Finding the pressure that gives SiPbP2 (P3m1) a set density

At which pressure does the density of SiPbP2 (P3m1) come to 5.36 g/cm³, within 0.05 g/cm³? We find out with PBE+D3(BJ) in GPAW. Our data set gives results at 0, 2, 4 and 8 GPa only.

The first run, at 0 GPa, gives 4.86 g/cm³. Here pressure raises the density. Our result is too low, so 4 GPa is the sensible next step. It yields 5.37 g/cm³. This lies within the tolerance of the target, so the search ends.